Strain along [100] under uniaxial stress as a means of fixing the band gap of GeSnO4 (Pmn2_1)

This experiment determines, with revPBE+D3(BJ) in CP2K, the strain along [100] under uniaxial stress at which GeSnO4 (Pmn2_1) has a band gap within 0.01 eV of 0.81 eV. Geometries were taken from a prior relaxation with PBEsol. The protocol allows calculations at 0, +1.5, +3 and +4.5 % and at no intermediate or further settings.

Starting at 0 %, the calculation yields 1.00 eV.

The first run used an end setting of the range and its result was too high, so only settings on one side remain. The next is +3 %, which gives 0.81 eV.

With this result inside the tolerance, the search is concluded.